The question here is at which thickness of a film with (110) faces the density of states near the Fermi level of WSiGe (I4mm) reaches 0.551 states/eV per atom, within 0.010 states/eV per atom. Calculations with PBEsol in GPAW 26.7.0 are used to answer it. Calculations are available only at the following settings: 4.6, 9.2, 13.8 and 18.4 Å.

We begin at 9.2 Å and obtain 0.587 states/eV per atom.

This is too high, and from one run alone we cannot tell which way to go. A second run at 13.8 Å gives 0.550 states/eV per atom.

With that, the target is met within the tolerance, and the search ends.